### Finding the pressure that gives InCuO2 (R-3m) the wanted density

So here's the problem: for InCuO2 (R-3m), what pressure gives a density of 6.531 g/cm³, to within 0.020 g/cm³? We'll work it out with PBEsol calculations in VASP 6.6.1. Runs exist for 0, 3, 6 and 9 GPa. Those are the only settings we can pick from.

So first we try 9 GPa. That gives 6.794 g/cm³.

The value so far is too high. We know that pressure raises the density, so the next setting should lie on the side that corrects this. That points to 3 GPa, which gives 6.527 g/cm³.

That is within the tolerance, so the search ends here, after two runs.